Goal: find the pressure at which ZnTe (zinc blende) has a density of 5.55 g/cm³ within 0.02 g/cm³, using PBE calculations in Quantum ESPRESSO 7.5. Runs are possible only at 0, 1, 2 and 4 GPa.

A first calculation at 0 GPa returns 5.44 g/cm³. It is known that pressure raises the density. With the current value too low, that points to 2 GPa, and the run there gives 5.66 g/cm³. From the last two results, a straight line suggests roughly 1.0 GPa. The nearest choice is 1 GPa, which gives 5.56 g/cm³. The target of 5.55 g/cm³ is met within the tolerance, and the search is complete after three runs.